Crystals that contain barium screened by minimum direct gap

Calculations with PBEsol+U in VASP 6.6.1 were made for one candidate after another, to find among 11 crystals that contain barium one with a minimum direct gap of 3.10 eV within 0.09 eV. The mean nearest-neighbour distance of each candidate was known from earlier calculations and is listed in the table below.

```
candidate	mean nearest-neighbour distance (Å)
BaSrZrTiO6 (F-43m)	2.1667
BaHfAl2O6 (R32)	1.9871
BaTiAl2O6 (R32)	1.9402
BaSnO3 (cubic perovskite)	2.2381
BaSrMg4Sb4 (P2/m)	2.9771
Ba3CdP2O (P4/mmm)	2.5484
Ba2TiSnO6 (Amm2)	2.1618
Ba2HfTiO6 (Amm2)	2.1593
Ba2TiPbO6 (Fm-3m)	2.1929
BaSrTi2O6 (P4/mmm)	2.1408
Ba2TiSnO6 (Fm-3m)	2.1821
```

Since earlier results for crystals that contain barium had mostly paired a larger mean nearest-neighbour distance with a smaller minimum direct gap, this relation was used to pick the next candidate. Ba2TiSnO6 (Amm2) was calculated first and gave 2.34 eV. The value lay below the target. BaHfAl2O6, with a smaller mean nearest-neighbour distance of 1.9871 Å, was calculated next and gave 3.23 eV. The result exceeded the target, and BaSrTi2O6, whose mean nearest-neighbour distance was 2.1408 Å, was chosen for its larger mean nearest-neighbour distance. It gave 2.52 eV. After three runs, the search was closed with no crystal found. The guiding rule and the earlier results placed the mean nearest-neighbour distance of the wanted crystal between 1.9871 Å and 2.1408 Å. No candidate left to try lay in this interval. The nearest value obtained was 3.23 eV, for BaHfAl2O6.